I wanted to find the strain along [001] under uniaxial stress at which ZrHf2Ti3H6 (Pm) had a volume per atom of 11.463 Å³, to within 0.008 Å³, and ran SevenNet-0 calculations in SevenNet to find it. Only the settings -1.2, 0, +1.2 and +2.4 % were available for runs, so I could not check anything in between.

The starting point was 0 %, and the run there gave 11.401 Å³. With the result too low, I used the fact that stretching a crystal usually gives it more volume to pick the side of the next step. +1.2 % gave 11.444 Å³.

Right direction, not far enough. The next run, further along at +2.4 %, gave 11.486 Å³. The search ended without a match. 11.463 Å³ lay between the results for the neighbouring settings +1.2 % and +2.4 %, yet both missed it by more than the tolerance. I reported +1.2 %, which gave 11.444 Å³, as the closest. Linear interpolation between the two put the target at roughly +1.7 %.